The task was to find a crystal with a heat capacity at 300 K of 22.41 J/(K·mol of atoms), within 0.20 J/(K·mol of atoms), among 8 crystals of space group Imm2 that contain phosphorus. Calculations used PET-OMAD-S in UPET, one crystal after another.

Earlier calculations gave the mean nearest-neighbour distance of each candidate. The table lists them.

| candidate | mean nearest-neighbour distance (Å) |
|---|---|
| BaSrLi2P2 | 2.76 |
| AlGaInP3 | 2.40 |
| AlIn2P3 | 2.42 |
| In3AsP2 | 2.56 |
| In3Sb2P | 2.64 |
| Al2InP3 | 2.39 |
| B3PN2 | 1.64 |
| AlB2P3 | 2.03 |

We relied on a trend seen in crystals of space group Imm2 that contain phosphorus. Where the mean nearest-neighbour distance was larger, the heat capacity at 300 K was mostly higher too. The next candidate was picked on that basis.

A first calculation on In3Sb2P gave a heat capacity at 300 K of 23.79 J/(K·mol of atoms).

Above the target. A crystal with a smaller mean nearest-neighbour distance was needed. We took In3AsP2 (2.56 Å), which gave 23.06 J/(K·mol of atoms).

We drew a straight line through the last two results. It reached the target at a mean nearest-neighbour distance of about 2.49 Å. The closest remaining candidate was AlIn2P3 (2.42 Å). It gave 22.08 J/(K·mol of atoms).

The search ended without a match. The results so far and the search rule put the wanted mean nearest-neighbour distance between 2.42 Å and 2.56 Å. No untried candidate lay in that range. The closest result was that of AlIn2P3, at 22.08 J/(K·mol of atoms).